# Tuning the mean nearest-neighbour distance of InAuPd2 (Heusler) by pressure

At what pressure does InAuPd2 (Heusler) have a mean nearest-neighbour distance of 2.70 Å, to within 0.01 Å? I find out with calculations in Quantum ESPRESSO, using LDA. I can only run calculations at the following settings: 0, 2.5, 5 and 10 GPa.

At 2.5 GPa the result is 2.73 Å. I next try 10 GPa, because the current value is too high and pressure usually brings the atoms closer together. The run gives 2.70 Å. This meets the target of 2.70 Å within the tolerance, so no further run is needed.